**Density of Ru3Mo (Imm2) as a function of strain along [001] under uniaxial stress**

Task: find the strain along [001] under uniaxial stress that brings the density of Ru3Mo (Imm2) to 12.08 g/cm³ (tolerance 0.01 g/cm³). Method: PBEsol, program: Quantum ESPRESSO 7.5. Runs can be carried out at -0.75, 0, +0.75 and +1.5 % and at no other setting.

Starting at +1.5 % gives 11.96 g/cm³. With the value too low, the next setting is chosen on the side indicated by physics: stretching a crystal usually lowers its density. This gives +0.75 %, with the result 12.00 g/cm³. The linear estimate from the last two runs is about -0.75 %. The next run is at the nearest setting, -0.75 %, and gives 12.08 g/cm³. The tolerance is met, so no further run is needed.